Which biaxial strain in the (0001) plane puts the strain normal to the plane of Zr4Al3 (P6/mmm) at -1.24 %, within 0.10 %? Calculations with r2SCAN in VASP 6.6.1 settle it. Runs are only available at -2.4, -1.2, +1.2 and +2.4 %.

First run at +1.2 %, result -0.63 %. The value is too high, and since a crystal that is stretched in a plane usually gets thinner across it, the next run uses +2.4 %. It gives -1.23 %. That is within the tolerance, so the search stops here.